Target: a band gap of 2.56 eV for MgZnO2 (Cm), within 0.01 eV, set by pressure. Runs use r2SCAN in GPAW. The choice of setting is restricted to 0, 2, 4 and 6 GPa.

At 0 GPa, the first result is 2.51 eV.

The first run sat at one end of the settings and fell short of the target. Only one side is left to search, so 4 GPa comes next, with 2.59 eV.

By a straight line through the last two results, the target lies at about 2.5 GPa. Run at the nearest setting, 2 GPa: 2.56 eV.

The target 2.56 eV is met within the tolerance, which ends the search after three runs.